Using PBEsol in CP2K, we searched for the biaxial strain in the (010) plane at which the minimum direct gap of Ce3ZrO8 (C2/c) equalled 2.04 eV within 0.01 eV. Runs could be carried out only at 0, +1.2, +2.4 and +3.6 %, so the search was restricted to these settings.

At +2.4 %, the first calculation gave 1.98 eV. As the first value was too low and its trend unknown, a second run was made at +3.6 %, which gave 1.85 eV. The last step went the wrong way, so the next run was made on the other side, at +1.2 %. It gave 2.05 eV. This was within the tolerance of the target, and the search ended after three runs. Interpolating between the runs, exactly 2.04 eV would have been reached at about +1.37 %.